# The mean nearest-neighbour distance of AlGaO3 (R32) as a function of the biaxial strain in the (0001) plane

Which biaxial strain in the (0001) plane brings the mean nearest-neighbour distance of AlGaO3 (R32) to 1.914 Å, within 0.001 Å, was established by successive LDA calculations with GPAW. Only the settings 0, +0.5, +1 and +1.5 % can be examined, as the runs are restricted to these values.

At 0 %, the initial run yields 1.898 Å. It is known that stretching a crystal usually moves its atoms apart. As the result so far was too low, the search continued with +1 %, yielding 1.909 Å. A linear estimate based on the two most recent runs places the target near +1.45 %, so the next calculation is made at +1.5 %, the closest available setting. It yields 1.914 Å. This is close enough to the target of 1.914 Å, and the search ended after three runs.